This part searches for a value of the biaxial strain in the (001) plane that brings the in-plane stress of AlInCu2S4 (I-4) to −0.9 GPa. Results within 0.2 GPa count as a match. The method is PBE, and the program is VASP. We were limited to runs at -2, -1, +1 and +2 %.

I started at −2 %. This gives −1.6 GPa. So far the result is too low. Since more stretching needs more tensile stress, the next setting should be +1 %. The run with +1 % gives 0.8 GPa. A linear estimate from the last two runs puts the target near −1.1 %. The closest setting I can use is −1 %. The result there is −0.8 GPa. The target of −0.9 GPa is met within the tolerance. The search took three runs.